The task is to find the biaxial strain in the (001) plane at which ZrO2 (P2_1/c) has a strain normal to the plane of 1.366 %, to within 0.300 %. Each run uses PBEsol in VASP 6.6.1. Runs can only be done at -3, -1.5, +1.5 and +3 %. Nothing in between is available.

Starting at +3 %, the calculation returns -2.550 %. The value so far is too low. Since a crystal that is stretched in a plane usually gets thinner across it, the next run moves to -1.5 %, which gives 1.565 %. The target of 1.366 % is met within the tolerance, and the search finishes after two runs.